This section looks for the strain along [100] under uniaxial stress that gives In5As2P3 (I-4m2) a volume per atom of 27.80 Å³, allowing a tolerance of 0.01 Å³. The calculations were carried out with MACE-MPA-0 in MACE 0.3.16. Only a fixed set of settings was available for the calculations, namely -1, -0.5, 0, +0.5 and +1 %, so the answer has to be one of these.

I started at +0.5 %, which gives 27.85 Å³. It is known that stretching a crystal usually gives it more volume. As the result up to this point was too high, this pointed towards -0.5 %, which gave 27.75 Å³. A straight line through the last two runs reaches the target at about 0.00 %. The nearest available setting is 0 %, which gives 27.80 Å³. This lies close enough to the target of 27.80 Å³, and the search was therefore stopped after three runs.